We want to find the biaxial strain in the (0001) plane at which TaNbC2 (P-6) attains a density of 10.11 g/cm³, to within 0.01 g/cm³. This is done with a series of calculations using CHGNet 0.3.0 in the chgnet package. For this question we are restricted to runs at -2.4, -1.6, -0.8 and 0 %.

Starting at 0 %, we obtain 10.01 g/cm³. The result up to this point is too low. It is known that stretching a crystal usually lowers its density, so the setting has to be shifted accordingly, and with -1.6 % the calculation gives 10.19 g/cm³.

A linear estimate from the last two runs places the target at roughly -0.89 %, so the next run is at the nearest available setting, -0.8 %. It gives 10.11 g/cm³. This lies within the tolerance of the target, so the search ends here.